# Selection from crystals of three elements by maximum zone-centre phonon frequency without LO shift

Among 11 crystals of three elements, one with a maximum zone-centre phonon frequency without LO shift of 264 cm⁻¹, within 20 cm⁻¹, was to be found. Candidates were calculated one at a time with SevenNet-0 in SevenNet 0.13.0. The volume per atom of each candidate is known from earlier calculations and is listed below.

| candidate | structure | volume per atom (Å³) |
|---|---|---|
| NbBiO4 | P-4m2 | 12.8 |
| NiPdGe2 | P2_1/c | 15.1 |
| LiInO | C2/m | 16.8 |
| WMoSi4 | C2/m | 13.7 |
| Mg7HgTe8 | Pm | 34.8 |
| HfAgSn | half-Heusler | 25.3 |
| Al2CuPt | Cm | 14.3 |
| Mg3Zr2O7 | Cmc2_1 | 11.7 |
| Nb2CrFe | P4/mmm | 14.4 |
| Fe2Co2Ni | R3m | 11.2 |
| GePbO4 | Cmmm | 12.1 |

The candidates were chosen with the help of earlier results for crystals of three elements, in which a larger volume per atom mostly goes together with a lower maximum zone-centre phonon frequency without LO shift.

A value of 138 cm⁻¹ was obtained for HfAgSn, the first candidate. To bring the result up, NiPdGe2 was taken next, as its volume per atom of 15.1 Å³ is smaller. It gave 226 cm⁻¹. Too low a result was obtained, and the next candidate, WMoSi4, was picked for its smaller volume per atom of 13.7 Å³. Its result is 343 cm⁻¹. The result exceeded the target, and Nb2CrFe, whose volume per atom was 14.4 Å³, was chosen for its larger volume per atom. It gave 254 cm⁻¹. The target of 264 cm⁻¹ is met within the tolerance, so this crystal is the one that was sought.